For KH (rock salt), the share of K replaced by Cs is sought at which the density equals 2.939 g/cm³ to within 0.100 g/cm³. The runs are done with PBEsol in VASP 6.6.1. The available settings are limited to 0, 25, 50, 75 and 100 %.

The first run, at 50 %, gives 2.661 g/cm³.
The value is below the target. To find the direction, a second run is made at 100 %, giving 3.626 g/cm³.
By a straight line through the two latest values, the target lies at about 64 %. At 75 %, the nearest setting, the result is 3.156 g/cm³.
The target of 2.939 g/cm³ falls between the results of the neighbouring settings 50 % and 75 %. No setting lies between them, and neither result is within the tolerance. 75 % gives the closest value, 3.156 g/cm³. Linear interpolation estimates the crossing at about 64 %.